## A search among films with (110) faces for a prescribed electron affinity

Calculations with PBEsol, performed in GPAW for one candidate at a time, are used to find which of 9 films with (110) faces has an electron affinity of 5.0 eV to within 0.1 eV.

The candidates and their mean nearest-neighbour distance, as known from earlier calculations, are given in the table below.

| candidate | crystal structure | film | mean nearest-neighbour distance (Å) |
|---|---|---|---|
| LiAsSe2(110) | C2/m | 10.9 Å | 2.46 |
| NaBr(110) | rock salt | 4.2 Å | 2.79 |
| GaP(110) | zinc blende | 11.7 Å | 2.36 |
| SrO(110) | rock salt | 5.4 Å | 2.48 |
| ZnSnP2(110) | I-42d | 8.0 Å | 2.38 |
| SnS2(110) | I-42d | 9.7 Å | 2.35 |
| GaCuSe2(110) | I-42d | 9.9 Å | 2.37 |
| Nb2O5(110) | C2/m | 3.7 Å | 1.82 |
| Pb2TeS(110) | P4/mmm | 12.6 Å | 2.88 |

In earlier results for films with (110) faces, the crystals with a larger mean nearest-neighbour distance mostly have a smaller electron affinity. The search makes use of this.

The search begins with GaCuSe2(110), which gives 4.2 eV. Since the result is too low, the search moves to a smaller mean nearest-neighbour distance. The candidate SnS2(110), whose mean nearest-neighbour distance is 2.35 Å, gives 5.0 eV. Accordingly, this is the crystal sought, and the search is concluded.